Selection by maximum zone-centre phonon frequency without LO shift among crystals that contain titanium

This section searches 9 crystals that contain titanium for one whose maximum zone-centre phonon frequency without LO shift is 628.7 cm⁻¹, within 10.0 cm⁻¹. Each candidate is calculated separately with MACE-MPA-0 in MACE.

The mean nearest-neighbour distance of each candidate, known from earlier calculations, is listed in the following table.

```
candidate           mean nearest-neighbour distance (Å)
CaEuTi2O6 (P4/mmm)                               2.1169
TiO2 (P3_121)                                    1.8276
TiV2WO8 (P2/m)                                   1.9618
TiAl2Ni (I4/mmm)                                 2.6153
Y2TiMnO6 (P4/mmm)                                2.0781
Ti3WSi2Ge2 (Pmmm)                                2.5871
TiAl3Co3Mo (R-3m)                                2.5810
TiCoMo (Ima2)                                    2.4794
TiCrAlC (P-3m1)                                  2.1925
```

In selecting candidates, use was made of the observation that crystals that contain titanium with a larger mean nearest-neighbour distance mostly have a lower maximum zone-centre phonon frequency without LO shift, according to earlier results. CaEuTi2O6 is calculated first and gives 701.8 cm⁻¹. The value exceeds the target. The next candidate therefore has a larger mean nearest-neighbour distance: TiCrAlC, at 2.1925 Å, which gives 629.2 cm⁻¹. Its value lies within the tolerance, and it is thus the crystal sought.